Target: maximum atomic spin moment of MnSe (NiAs type) at 3.57 μB ± 0.01 μB. Variable: biaxial strain in the (11-20) plane. Method PBEsol, program GPAW. Runs are available only at 0, +1.2, +2.4 and +3.6 %.

First run at +2.4 % gives 3.63 μB.

High by more than the tolerance. Second point at 0 %: 3.48 μB.

A line through the last two results gives about +1.4 %. Nearest setting is +1.2 %, result 3.57 μB.

The result is close enough to 3.57 μB. Search ends.